This section searches 11 films with (110) faces for an electron affinity of 2.812 eV, with a tolerance of 0.100 eV. Each candidate is calculated in turn with PW91 using Quantum ESPRESSO 7.5. Before these calculations, all structures were relaxed with PBEsol.

For each candidate, the band gap is known from earlier calculations and is given below.

```
candidate     crystal structure                    film  band gap (eV)
GaSb(110)           zinc blende                  10.8 Å           0.46
SiGe(110)           zinc blende         3.9 Å, H-capped           2.17
PbS(110)              rock salt                  12.5 Å           1.06
Si3Ge2(110)                C2/m         7.7 Å, H-capped           1.49
LiAgCl2(110)                  –  7 Å, Ag at the surface           2.03
LiCl(110)                     –  7 Å, Li at the surface           5.10
TlBr(110)             rock salt                  13.9 Å           2.42
HfNF(110)          half-Heusler                  16.3 Å           3.16
GaN(110)            zinc blende                   9.5 Å           1.63
YScN2(110)               P4/mmm                   4.7 Å           0.38
InAs(110)           zinc blende                  12.9 Å           0.56
```

Within films with (110) faces, earlier results link a larger band gap to a smaller value of electron affinity in most cases. The candidates are chosen accordingly.

For LiAgCl2(110), the first candidate, the calculation gives 4.037 eV.

Too high a value calls for a larger band gap, so HfNF(110) (3.16 eV) follows. It gives 1.802 eV.

A straight line through the previous two results reaches the target at a band gap of about 2.65 eV. Calculating TlBr(110), the closest remaining candidate at 2.42 eV, gives 2.878 eV.

The search ends with TlBr(110), whose value of 2.878 eV meets the target after three runs.